The task is to pick, from 15 crystals that contain tin, a crystal whose density is 7.93 g/cm³, within 0.30 g/cm³. The density is computed with PBE in GPAW 26.7.0, one candidate after another. Here is the mean atomic mass of every candidate, which is already available.

```
candidate	mean atomic mass (u)
SnPbAsP (R3m)	107.95
Sr2ZrSnO6 (I4/m)	48.12
Ge3SnSe4 (Cmmm)	81.56
HfSnO4 (P-4m2)	60.20
SnSe2 (P6_222)	92.22
InAu6Sn (P4/mmm)	176.92
InSn (CsCl type)	116.76
Ge2SnN4 (I-42d)	45.71
SnO2 (Fd-3m)	50.24
Sc4GeSnTe8 (C222)	99.43
Si4Ge5Sn2C (P3m1)	60.41
GeSnO3 (Amm2)	47.87
GeSn (Pmm2)	95.67
La2AgAu4Sn (R-3m)	161.53
Ca2CdSnS4 (P4/mmm)	54.94
```

Earlier results show that, for crystals that contain tin, those with a higher mean atomic mass mostly have a higher density. The choice of candidates follows this.

The first candidate is SnPbAsP, with a density of 5.95 g/cm³.

Since the result is too low, I moved to a crystal with a higher mean atomic mass, namely La2AgAu4Sn (161.53 u), which gives 11.41 g/cm³.

From a straight line through the two most recent results, the target should sit at a mean atomic mass of about 127.38 u. The best match left is InSn at 116.76 u, giving 7.07 g/cm³.

At this point there is nothing left to try. The rule we used, together with the values already in hand, puts the mean atomic mass of the wanted crystal between 116.76 u and 161.53 u, with 7.93 g/cm³ as the aim. None of the untried candidates has a value in that range. For reference, InSn came closest at 7.07 g/cm³.